We look for a mean nearest-neighbour distance of 2.46 Å, within 0.01 Å, among 12 crystals that contain selenium. The candidates are calculated one after the other with r2SCAN+D3(BJ), run in the unnamed code.

The mean atomic mass is already known for every candidate. It is listed below.

| candidate | mean atomic mass (u) |
|---|---|
| ZrHfTe2Se2 (P2/m) | 113.8 |
| HfTaSe4 (P-6m2) | 112.6 |
| ZrHf3Se12 (Cm) | 98.4 |
| Mo2TeSe2S (P3m1) | 84.9 |
| HgSe (P3_221) | 139.8 |
| H6Se4C13 (P-1) | 20.8 |
| NbSnSeS3 (Cm) | 64.5 |
| Ag2SnSeS2 (Cmc2_1) | 79.6 |
| PdTeSe (P-3m1) | 104.3 |
| ZrSe2 (P4_2/nmc) | 83.1 |
| ZrSe2 (I4_1/amd) | 83.1 |
| ZnSe (zinc blende) | 72.2 |

In earlier results for crystals that contain selenium, crystals with a higher mean atomic mass mostly show a larger mean nearest-neighbour distance. The choice of candidate follows this trend.

1. Our first calculation is for ZrHfTe2Se2. The mean nearest-neighbour distance is 2.74 Å.
2. We are above the target, so the next crystal should have a lower mean atomic mass. Mo2TeSe2S fits, with 84.9 u, and gives 2.52 Å.
3. Drawing a straight line through the last two results, we expect the target near a mean atomic mass of 77.0 u. The closest remaining candidate is Ag2SnSeS2 at 79.6 u, and it gives 2.46 Å.

We are now within the tolerance, so this is the crystal the search was meant to find.